For AlGaO3 (C2/m), we search for the biaxial strain in the (010) plane that gives a maximum zone-centre phonon frequency without LO shift of 778.7 cm⁻¹ within 3.0 cm⁻¹, calculating each setting with MACE-MPA-0+D3(BJ) in MACE. Keep in mind that calculations are available only at 0, +1.2, +2.4 and +3.6 %, so the answer has to be one of these settings.

We start at +3.6 % and obtain 726.8 cm⁻¹. A value that is too low at an extreme setting leaves only one direction open. Accordingly, +2.4 % was examined next, and it gave 732.7 cm⁻¹.

The last step went the right way but not far enough, so we go further, to +1.2 %. This gives 755.1 cm⁻¹. Fitting a straight line to the last two results suggests −0.1 %. Rounding to the nearest available setting, we run 0 % and get 777.8 cm⁻¹. This is within the tolerance, so the search stops here.